We search 16 crystals that contain magnesium for a band gap of 1.3 eV, within 0.2 eV, and calculate the band gap for one candidate at a time with LAK in VASP. For the geometry, we rely on a prior relaxation with PBEsol.

Each candidate comes with a known mean atomic mass, listed in the table below.

```
candidate              mean atomic mass (u)
Mg2Cd6TeSe4S3 (Cm)                    78.92
Mg2ZnO3 (I4/mmm)                      27.00
MgZnCd2O4 (Pm)                        47.31
Mg2ZnBe2O5 (Imm2)                     21.20
LiY2MgNi (Cmmm)                       53.55
MgZnAl2Ga2O8 (Imm2)                   29.36
MgAgSb (half-Heusler)                 84.64
MgCrO4 (Cmcm)                         23.38
MgZn2S3 (Imm2)                        41.87
MgAl2O4 (I4/mmm)                      20.32
Mg3ZnO4 (Cmmm)                        25.29
MgCd3TeSe2S (Pm)                      84.89
RbLaMg4As4 (P2/m)                     62.13
MgSiN2 (Pna2_1)                       20.10
Mg3ZnO4 (Pmmm)                        25.29
MgRhGe3 (I4mm)                        69.02
```

For crystals that contain magnesium, earlier results link a higher mean atomic mass to a smaller band gap in most cases, and this guides the choice.

The first candidate is Mg2ZnBe2O5, and its band gap is 3.9 eV.

This is above the target, so we pick a crystal with a higher mean atomic mass next: LiY2MgNi, with a mean atomic mass of 53.55 u. It gives 0.0 eV.

A straight line through the last two results places the target at a mean atomic mass of about 42.77 u. Of the remaining candidates, MgZn2S3 comes closest (41.87 u), and it gives 3.6 eV.

From a linear estimate based on the last two results, we expect the target near a mean atomic mass of 49.33 u. The nearest remaining candidate is MgZnCd2O4, at 47.31 u, which yields 1.2 eV.

This matches 1.3 eV within the tolerance, so the search ends here after four runs.